Runs with MACE-MPA-0 in MACE were carried out on Zn3CdO4 (Cm) to find the pressure that gives a lattice parameter c of 5.788 Å, within 0.009 Å. The choice of setting is confined to 0, 4, 8 and 12 GPa, as runs cannot be performed anywhere else.

A first run was made at 12 GPa, giving 5.673 Å. The result so far is too low. Given that pressure usually shortens the lattice parameters, the appropriate next setting is 8 GPa, and the value obtained with it is 5.731 Å. Drawing a straight line through the last two results gives about 4.1 GPa for the target. At 4 GPa, the nearest setting available, 5.790 Å was found. The tolerance is met, so the search is ended here.

All completed runs are given in the following table, listed in the order in which they were made.

<table>
<tr><th>pressure (GPa)</th><th>c (Å)</th></tr>
<tr><td>12</td><td>5.673</td></tr>
<tr><td>8</td><td>5.731</td></tr>
<tr><td>4</td><td>5.790</td></tr>
</table>